Finding the strain along [110] under uniaxial stress that gives KVCuN2 (P-4m2) a chosen maximum atomic spin moment

For KVCuN2 (P-4m2), the task is to find the strain along [110] under uniaxial stress at which the maximum atomic spin moment equals 0.954 μB to within 0.004 μB. The runs below are PBE calculations done in SIESTA. For the structure relaxation, PBEsol was used, which is not the method behind the values shown here. Calculations are available at -2, -1, 0, +1 and +2 % and at no other settings.

As a starting point, we take 0 %. The result is 0.914 μB.

That is too low. To find out which way to move, a second run at +1 % is needed. It gives 0.940 μB.

A straight line through the last two runs reaches the target at about +1.5 %. The nearest available setting is +2 %, which gives 0.962 μB.

The target 0.954 μB lies between the results for +1 % and +2 %, which are neighbouring settings, but neither result is within the tolerance. The closest is +2 %, with 0.962 μB. A straight line between the two results reaches the target at about +1.6 %.